## The volume per atom of ZrNbSi2 (Pmmm) as a function of pressure

At what pressure does ZrNbSi2 (Pmmm) attain a volume per atom of 16.41 Å³, to within 0.06 Å³? Calculations with PBE in CP2K are used to answer this. Within this study, a crystal can be evaluated at 0, 2.5, 5, 7.5 and 10 GPa only.

A first calculation is made at 10 GPa and returns 15.91 Å³.

The result up to this point is too low. Given that pressure lowers the volume per atom, the setting 7.5 GPa is examined next. It gives 16.15 Å³.

Drawing a straight line through the two most recent points, one expects the target at roughly 4.8 GPa. The run at 5 GPa, the nearest available setting, gives 16.41 Å³.

This is within the tolerance around the target, and no further runs are needed. The search required three runs in total.